## Finding the shear strain between [001] and [110] at which ZnTe (zinc blende) reaches a target band gap

At which shear strain between [001] and [110] does the band gap of ZnTe (zinc blende) reach 0.956 eV, within 0.007 eV? We answer this with LDA calculations in GPAW. The structures used here come from an earlier relaxation with r2SCAN. The available settings are 0, +1.5, +3 and +4.5 %. Runs at any other setting are not possible.

The first run, at 0 %, gives 1.008 eV. The first run used the setting at one end of the range, and its result was too high. Only settings on one side remain. The next run uses +1.5 % and gives 0.960 eV. The result lies within the tolerance of the target value. We stop.